Goal: a band gap of 1.718 eV, within 0.090 eV, among 11 crystals that contain zinc. One candidate per run, calculated with WC in Quantum ESPRESSO 7.5. Before these calculations, each structure was relaxed with LDA.

The mean atomic mass is available for all candidates beforehand:

```json
[
  {"candidate": "ZnCd6S7 (I-4m2)", "mean atomic mass (u)": 69},
  {"candidate": "Mg3Zn5O8 (Pm)", "mean atomic mass (u)": 33},
  {"candidate": "ZnHg6S7 (I-4m2)", "mean atomic mass (u)": 107},
  {"candidate": "MgZnO2 (Cm)", "mean atomic mass (u)": 30},
  {"candidate": "MgZn4S5 (R3m)", "mean atomic mass (u)": 45},
  {"candidate": "ZnGeN2 (R3m)", "mean atomic mass (u)": 42},
  {"candidate": "MgZnO2 (R-3m)", "mean atomic mass (u)": 30},
  {"candidate": "ZnSiN2 (R3m)", "mean atomic mass (u)": 30},
  {"candidate": "Cs2Zn3TeN2 (P6/mmm)", "mean atomic mass (u)": 77},
  {"candidate": "ZnSnN2 (R3m)", "mean atomic mass (u)": 53},
  {"candidate": "Zn3Tl2TeN2 (P6/mmm)", "mean atomic mass (u)": 95}
]
```

In earlier results on crystals that contain zinc, mean atomic masses and band gaps mostly move in opposite directions, a higher mean atomic mass going with a smaller band gap. The search relies on this.

The first candidate is Zn3Tl2TeN2, with a band gap of 0.000 eV.

This is too low, so the next candidate has a lower mean atomic mass: MgZn4S5, with 45 u. It gives 2.232 eV.

From a straight line through the last two runs, the target lies near a mean atomic mass of 57 u. ZnSnN2 (53 u) is nearest among the rest and gives 0.000 eV.

The search ended without a match. Based on the results so far and the search rule, the wanted crystal should have a mean atomic mass between 45 u and 53 u, but no untried candidate falls in that range. The closest result was that of MgZn4S5, at 2.232 eV.